# On the pressure required for a prescribed volume per atom of Nb2VSi5Ge (I4mm)

This section determines the pressure at which the volume per atom of Nb2VSi5Ge (I4mm) equals 13.8 Å³ to within 0.1 Å³, using PBE calculations in CP2K. The set of settings at which runs are possible is limited to 0, 3, 6 and 9 GPa.

Starting at 0 GPa, the calculation returns 14.6 Å³. The current value is too high. It is known that pressure lowers the volume per atom. The search therefore moves to 6 GPa, which yields 14.1 Å³.

A linear estimate from the last two runs gives about 9.6 GPa. Since 9 GPa is the nearest available setting, it is used next, yielding 13.8 Å³. The result is within the tolerance, so the search is complete after three runs.